# Required strain along [100] under uniaxial stress for a target volume per atom in RuSn2 (I4/mcm)

For RuSn2 (I4/mcm), which strain along [100] under uniaxial stress gives a volume per atom of 20.01 Å³ within 0.01 Å³? Calculations with PBEsol in CP2K answer this. We can run at -2.4, -1.6, -0.8 and 0 % and at no other setting.

Run 1 at 0 % gives 20.16 Å³.

The last result was too high. The next step follows because stretching a crystal usually gives it more volume. It is -0.8 %, which gives 20.08 Å³.

The last two points, joined by a straight line, hit the target near -1.50 %. Next run: -1.6 %. Result: 20.01 Å³.

That meets the target of 20.01 Å³ within the tolerance. No further runs are needed.